Films with (010) faces screened by ionisation energy

Among 12 films with (010) faces, one with an ionisation energy of 6.0 eV, within 0.1 eV, was sought. Each candidate was calculated in turn with HSE06 in VASP 6.6.1. All crystal structures came from an earlier relaxation with PBEsol. The band gap of each candidate was known from earlier calculations and is listed below.

| candidate | crystal structure | film | band gap (eV) |
|---|---|---|---|
| Zn2NCl(010) | Pna2_1 | 10.9 Å | 3.4 |
| YSc2AlN4(010) | Cm | 6.3 Å | 2.5 |
| AlInO3(010) | Cc | 6.1 Å | 3.6 |
| CsSO2F(010) | Pnma | 12.6 Å | 5.9 |
| CrF2(010) | P2_1/c | 4.6 Å | 2.7 |
| Ge3SnTe4(010) | Cm | 10.6 Å | 0.7 |
| AlBN2(010) | Pmc2_1 | 15.0 Å | 3.1 |
| ZnCdSnO4(010) | – | 10 Å, Zn at the surface | 2.5 |
| AlGa2Sb2As(010) | Imm2 | 8.5 Å | 1.3 |
| TiSnO4(010) | Cmmm | 13.3 Å | 3.5 |
| HfSnS3(010) | Pnma | 3.7 Å | 2.9 |
| ZrHfS4(010) | P2_1/m | 7.5 Å | 1.9 |

In earlier results for films with (010) faces, those with a larger band gap mostly also had a higher ionisation energy, and this trend guided the search.

The search started from Ge3SnTe4(010), which gave 4.8 eV.

Being too low, this pointed to a crystal with a larger band gap. The choice was ZrHfS4(010), with 1.9 eV, and it gave 6.0 eV.

The value was within the tolerance, so this crystal was taken as the result of the search.